### W3MoSe5S3 (P3m1) and strain along [11-20] under uniaxial stress: a step-by-step search for a wanted volume per atom

In this example we want to find the strain along [11-20] under uniaxial stress at which the volume per atom of W3MoSe5S3 (P3m1) comes to 18.576 Å³, within 0.030 Å³. We answer this with calculations using PBE+D3(BJ) in VASP. Only -3, -2, -1 and 0 % are available as settings for the runs, and any answer must be chosen from among them.

The first run is made at -3 % and gives a value of 18.495 Å³. Because the current value is too low, we need to push it the other way. Here a basic physical fact helps: stretching a crystal usually gives it more volume. Following it, we choose -1 % and obtain 18.757 Å³.

A linear estimate from the last two runs points to roughly -2.4 %. The nearest setting we can use is -2 %, which gives 18.628 Å³. No setting hits the target 18.576 Å³ within the tolerance. It lies between the results for -3 % and -2 %, two neighbouring settings, and -2 % is the nearer of them, with 18.628 Å³. A straight line between those two results would meet the target at about -2.4 %.